# The biaxial strain in the (001) plane at which Ga3InSb2As2 (Pm) reaches the wanted volume per atom

The question was at which biaxial strain in the (001) plane the volume per atom of Ga3InSb2As2 (Pm) reaches 28.1 Å³, to within 0.1 Å³. I've tried to answer it with PBE calculations in VASP. We can run at -3, -2, -1 and 0 %, but not at anything in between or beyond those.

I started at 0 %, which gave 28.5 Å³. Because stretching a crystal usually gives it more volume, a value that is too high tells you which side of the range to search. I therefore went to -2 % and got 27.7 Å³. Going by a straight line through the two most recent runs, the target should lie near -1.0 %. I used the nearest available setting, -1 %, which gave 28.1 Å³. That falls within the tolerance, so no further runs were needed.